For ZrHf2TiN4 (P2/m), the goal is an in-plane stress of -7.424 GPa, with a tolerance of 1.000 GPa. The setting to vary is the biaxial strain in the (001) plane, and each run is a PBEsol calculation in VASP. The available runs cover -2, -1, +1 and +2 % and nothing in between.

Starting from -2 %, the calculation gives -9.980 GPa.

So far the result is too low, and more stretching needs more tensile stress. That points the search toward -1 %, where the value becomes -4.827 GPa. No setting reaches the target of -7.424 GPa. It lies between the results for the neighbouring settings -2 % and -1 %, but neither is within the tolerance. The closer of the two is -2 %, with -9.980 GPa, and a straight line between the two results meets the target at about -1.5 %.